For Si7SnC8 (R3m), the task is to tune the strain along [11-20] under uniaxial stress until the volume per atom is 11.290 Å³ to within 0.020 Å³. The calculations were done with PBE in the unnamed plane-wave code. Only -1, 0, +1 and +2 % are available as settings for the runs, so intermediate values can't be checked directly.

At +2 %, the first calculation comes out at 11.338 Å³. The current value is too high, and stretching a crystal usually gives it more volume. That makes +1 % the sensible next step. It gave 11.261 Å³. No setting hits the target here. +1 % and +2 % are neighbours, and 11.290 Å³ lies between their results, but neither lands within the tolerance. The closest is +1 %, with 11.261 Å³. A straight line between the two results reaches 11.290 Å³ at about +1.4 %.